To find which of 10 crystals that contain oxygen reaches a volume per atom of 16.5 Å³ (within 0.2 Å³), candidates were run one by one with r2SCAN+SOC in the unnamed code. Known values of mean atomic mass for all candidates are given in the following table.

| candidate | structure | mean atomic mass (u) |
|---|---|---|
| ZnO | wurtzite | 40.69 |
| La2O3 | P-3m1 | 65.16 |
| Ba2TiSnO6 | Fm-3m | 53.72 |
| BaTiO3 | P4mm | 46.64 |
| ZnCd5O6 | P31m | 60.29 |
| BaSnO3 | cubic perovskite | 60.81 |
| CdO | wurtzite | 64.20 |
| ZnCdO2 | Cm | 52.45 |
| LaAlO3 | R-3c | 42.78 |
| Zn2CdO3 | Cmc2_1 | 48.53 |

For crystals that contain oxygen, earlier results link a higher mean atomic mass to a larger volume per atom in most cases. The choice of candidates follows that trend.

Starting with ZnO gives a volume per atom of 11.8 Å³. With the result too low, the search moves to CdO, whose mean atomic mass is 64.20 u, a higher value. It yields 16.2 Å³. Next, La2O3, picked for its higher mean atomic mass of 65.16 u because the last value was too low. It returns 16.4 Å³. The crystal meets the requirement, so no further candidates are checked. Total: three runs.